# Finding the biaxial strain in the (0001) plane at which Bi2S3 (R-3m) reaches a chosen volume per atom

Problem: at which biaxial strain in the (0001) plane does the volume per atom of Bi2S3 (R-3m) reach 26.140 Å³, within 0.040 Å³? We answer this with r2SCAN+D4 calculations in VASP 6.6.1. Calculations are available only at the following settings: -1.5, -0.75, 0, +0.75 and +1.5 %.

Starting at 0 %, the calculation yields 26.302 Å³. So far the result is too high. We know that stretching a crystal usually gives it more volume. Following that, the next run uses -1.5 % and yields 25.921 Å³. Drawing a straight line through the last two points gives an estimate of about -0.64 %. We run the nearest setting, -0.75 %, and get 26.117 Å³. With this result inside the tolerance, the search ends after three runs.